Among 11 crystals that contain nickel, I searched for a volume per atom of 13.5 Å³ within 0.2 Å³, running r2SCAN in VASP 6.6.1 for one candidate at a time. The mean atomic mass of each candidate is already known:

```
candidate,structure,mean atomic mass (u)
ZnAl4Ni,I422,38.67
NiPtAs4,P2_1/c,92.24
Al2NiCu,P4mm,44.05
CoNiSi4,Pmmn,38.33
NiRuWMo,Pmm2,109.89
HfNiRuSi2,Cccm,78.88
In2Ni3Sn2,C2/m,91.88
NiCu2Sn,Amm2,76.12
CoNi5PdIrSi8,Pm,54.73
NiCu2Ag3Sn2,R3m,93.35
Al3Ni2Ru,Cmmm,49.90
```

The choice is guided by earlier results for crystals that contain nickel, where a higher mean atomic mass mostly came with a larger volume per atom. The first run, for In2Ni3Sn2, gives 17.8 Å³. Too high. Moving to a lower mean atomic mass, I ran CoNiSi4 (mean atomic mass 38.33 u) and got 12.6 Å³. Linear estimate from the last two points: mean atomic mass about 47.60 u. Nearest candidate left: Al3Ni2Ru at 49.90 u. Result: 12.3 Å³. The result for Al3Ni2Ru moved away from the target, against the rule of thumb, so mean atomic mass is not the only factor. Since the value is too low, a higher mean atomic mass is needed. NiCu2Sn, with 76.12 u, gives 13.5 Å³. That is close enough to 13.5 Å³ to be within the tolerance, so this crystal is the one sought.